### The bulk modulus across crystals of two elements: a search for one value

Which of 9 crystals of two elements has a bulk modulus of 157.4 GPa, within 8.0 GPa? We calculate the bulk modulus with PBEsol in VASP 6.6.1, one candidate at a time.

Previous calculations supply the volume per atom for all candidates, which the table shows.

```
candidate     structure  volume per atom (Å³)
LiZr          CsCl type                 18.32
ScTi               Pmma                 19.76
FeN         zinc blende                  9.18
CuRh          CsCl type                 12.59
Mg2Sn      antifluorite                 25.53
TiGe          rock salt                 16.89
YSb         zinc blende                 40.42
Nb3Ag             Fm-3m                 17.33
NbN            wurtzite                 12.86
```

Earlier results for crystals of two elements show that those with a larger volume per atom mostly have a lower bulk modulus. We use this to guide the choice.

We begin the search with NbN and obtain 243.1 GPa. Since the value lies above the target, we move to a larger volume per atom and take ScTi, at 19.76 Å³. It yields 78.5 GPa. A linear estimate from the last two results points to a volume per atom of about 16.45 Å³. We take TiGe, at 16.89 Å³ the closest remaining candidate, and obtain 120.6 GPa. With a target of 157.4 GPa, the results and the search rule bound the volume per atom below by 12.86 Å³ and above by 16.89 Å³. No untried candidate lies within these bounds, so the search stops after three runs without a result. The closest result is that of TiGe, 120.6 GPa.